The aim is to find the biaxial strain in the (111) plane at which Ge (diamond) has a minimum optical phonon frequency of 269.4 cm⁻¹ (tolerance 1.0 cm⁻¹). Calculations were run with PBE in GPAW. The available settings are limited to -2, -1, +1 and +2 %.

Run 1 is at -1 % and gives 281.8 cm⁻¹. This is too high, and a single run does not show which direction to take, so a second run is made at +1 %. It gives 268.8 cm⁻¹. The result falls within the tolerance, which completes the search.